My aim is a crystal among 15 crystals that contain magnesium with a minimum direct gap of 0.832 eV, give or take 0.200 eV. I run HSE06 calculations in VASP for one candidate after another. The starting point was a set of structures relaxed earlier with r2SCAN.

For every candidate I already have the mean atomic mass, given in this table.

```
candidate,structure,mean atomic mass (u)
Mg4HfTiO8,P222_1,32
BaMg2N2,P-3m1,43
MgTiO3,R-3,24
NaMgBi,P4/nmm,85
Mg2Pb,antifluorite,85
Mg2CdN2,P-3m1,38
Cs3MgBr5,I4/mcm,91
MgCuP,Pnma,40
Mg5Se4S,Immm,47
Mg4CdSe2S3,R3m,46
Mg3ZnSi2O8,R-3m,23
MgGeN2,I-42d,31
MgO,rock salt,20
MgS2,R-3m,29
Mg3Bi2,P-3m1,98
```

Earlier results for crystals that contain magnesium show that those with a higher mean atomic mass mostly have a smaller minimum direct gap, and I used this to guide my choice.

First I calculated Mg4CdSe2S3, and the minimum direct gap is 3.273 eV. Since the result is too high, I moved to NaMgBi, whose mean atomic mass is higher at 85 u. The result is 0.721 eV. This is the crystal I was looking for, so the search ends after two runs.